Target formation energy in crystals that contain zirconium

The task is to find, among 13 crystals that contain zirconium, one with a formation energy of −1.77 eV/atom, within 0.10 eV/atom. Candidates are calculated one by one with PBEsol in Quantum ESPRESSO. The mean nearest-neighbour distance of every candidate has been calculated before. These values appear in the table.

| candidate | structure | mean nearest-neighbour distance (Å) |
|---|---|---|
| ZrHfNi6 | P-6m2 | 2.4904 |
| ZrOs | CsCl type | 2.8123 |
| Zr2HfTi2N5 | R-3m | 2.1875 |
| Zr3TiO8 | I-42m | 1.9783 |
| Zr4AuP | P4/mcc | 2.7128 |
| BaSrZrRuO6 | Pmmm | 2.1641 |
| Zr5HfC3N3 | Cm | 2.2812 |
| ZrHf4N5 | I4/mmm | 2.2447 |
| BaSrZr2O6 | Amm2 | 2.2046 |
| ZrAl3 | Cu3Au type | 2.8772 |
| Zr3HfO8 | I-42m | 2.0719 |
| Mg2ZrTiO6 | I4/m | 2.0061 |
| Zr6SiSnB | P-62c | 2.7301 |

For crystals that contain zirconium, mean nearest-neighbour distance and formation energy mostly rise together in earlier results. A larger mean nearest-neighbour distance thus points to a higher formation energy. This rule is limited to crystals that contain zirconium.

Zr3TiO8 is calculated first and gives −3.43 eV/atom. Too low. Next comes ZrHfNi6, whose mean nearest-neighbour distance is larger at 2.4904 Å. Its result is −0.51 eV/atom. The last two results, joined by a straight line, suggest a mean nearest-neighbour distance of about 2.2694 Å. Next is Zr5HfC3N3, whose mean nearest-neighbour distance of 2.2812 Å comes nearest. It gives −1.34 eV/atom. Drawing a straight line through the last two points gives a mean nearest-neighbour distance near 2.1728 Å. BaSrZrRuO6, at 2.1641 Å, is the nearest remaining choice. It yields −2.62 eV/atom. A linear estimate from the last two results points to a mean nearest-neighbour distance of about 2.2419 Å. The closest candidate left is ZrHf4N5, with 2.2447 Å. Its result is −1.96 eV/atom. The search ends without a match. The results so far and the search rule place the wanted mean nearest-neighbour distance between 2.2447 Å and 2.2812 Å. None of the untried candidates falls in that range. The closest result was −1.96 eV/atom, for ZrHf4N5.